We sought, among 14 crystals of space group P3m1 that contain selenium, a crystal with a transverse speed of sound of 2.01 km/s to within 0.05 km/s. Candidates were calculated one after another with Stillinger-Weber using LAMMPS.

The following table gives the mean nearest-neighbour distance of the candidates, taken from earlier calculations.

```
candidate     mean nearest-neighbour distance (Å)
Cd6TeSe3S2                                  2.589
Zn6TeSe2S3                                  2.408
Cd5HgSe4S2                                  2.575
Zn6Te3Se2S                                  2.497
Hg3TeSe2                                    2.659
Cd3Hg3Te4Se2                                2.714
Zn5CdSeS5                                   2.364
Cd3HgTeSe3                                  2.641
Hg4Te2SeS                                   2.654
Zn6Te5Se                                    2.590
ZnCdSe2                                     2.494
Zn8TeSe3S4                                  2.402
ZnHg3Se4                                    2.558
Zn3CdTe2SeS                                 2.524
```

The choice of candidates was guided by earlier results for crystals of space group P3m1 that contain selenium, in which a larger mean nearest-neighbour distance mostly goes with a lower transverse speed of sound.

For Cd5HgSe4S2, the first candidate, the calculation yields 2.31 km/s. Since the result is too high, Cd3HgTeSe3, whose mean nearest-neighbour distance is larger at 2.641 Å, was calculated next, giving 1.95 km/s. Since the result is too low, Zn6Te5Se, whose mean nearest-neighbour distance is smaller at 2.590 Å, was calculated next, giving 2.04 km/s. This crystal thus satisfies the target of 2.01 km/s within the tolerance and is the one sought.